### Tuning the mean nearest-neighbour distance of HfN (NiAs type) by thickness of a film with (10-10) faces

The mean nearest-neighbour distance of HfN (NiAs type) should reach 2.219 Å within 0.003 Å. The thickness of a film with (10-10) faces is varied to find the point. Method: PBEsol, program: the unnamed code. The available settings are 5.4, 8.1, 10.8 and 13.5 Å. No others can be run.

Run 1, at 5.4 Å: 2.164 Å. An extreme setting was used for the first run. The value it gave was too low. The search can only move one way from there. 8.1 Å came next. It gave 2.200 Å. The value moved toward the target but did not reach it. 10.8 Å, further on, gives 2.211 Å. Right direction, too short a step. Next: 13.5 Å. Result: 2.220 Å. This is within the tolerance. The search ends here.